Adjusting biaxial strain in the (0001) plane to reach a specified in-plane stress in CaHfAs2 (R-3m)

For CaHfAs2 (R-3m), the biaxial strain in the (0001) plane is varied until the in-plane stress comes to 0.66 GPa, within 0.10 GPa. The calculations use rev-vdW-DF2 in CP2K 2026.2. The choice of setting is restricted to -1, -0.5, +0.5 and +1 %.

At +1 %, the result is 1.36 GPa. The current value is too high. Since more stretching needs more tensile stress, the next run uses -0.5 %, which gives -0.69 GPa. The last two results, joined by a straight line, reach the target at about +0.49 %. At +0.5 %, the nearest available setting, the result is 0.69 GPa. That meets the target of 0.66 GPa. Search complete.